Finding the biaxial strain in the (001) plane that gives TiTa2NbC4 (Cmmm) a target mean nearest-neighbour distance

At which biaxial strain in the (001) plane does the mean nearest-neighbour distance of TiTa2NbC4 (Cmmm) reach 2.163 Å, within 0.003 Å? Answered by LDA calculations in VASP. Choice of setting is restricted to -1.6, -0.8, 0, +0.8 and +1.6 %.

Run 1, at 0 %, gives 2.183 Å. So far the value is too high. It is known that stretching a crystal usually moves its atoms apart, so the next run uses -1.6 % and gives 2.154 Å. By a linear estimate the target lies at about -1.10 %. Next run at -0.8 %, the nearest setting: 2.169 Å. -1.6 % and -0.8 % are neighbouring settings, and the target of 2.163 Å falls between their results, yet neither result is within tolerance. The search ends without a match. The closest result is 2.169 Å, for -0.8 %. Linear interpolation puts the target at about -1.12 %.